For HfN (rock salt) I look for the share of Hf replaced by Zr that brings the lattice parameter b to 3.185 Å within 0.003 Å. The runs are PBEsol calculations done in VASP. For this question I am restricted to runs at 0, 33.3, 66.7 and 100 %.

The first run, at 33.3 %, gives 3.190 Å.

Too high. To find the direction I need a second point, and at 0 % I obtain 3.176 Å. The target of 3.185 Å lies between the results for 0 % and 33.3 %, which are neighbouring settings, but neither result is within the tolerance. The closest is 33.3 %, with 3.190 Å. A straight line between the two results reaches the target at about 21 %.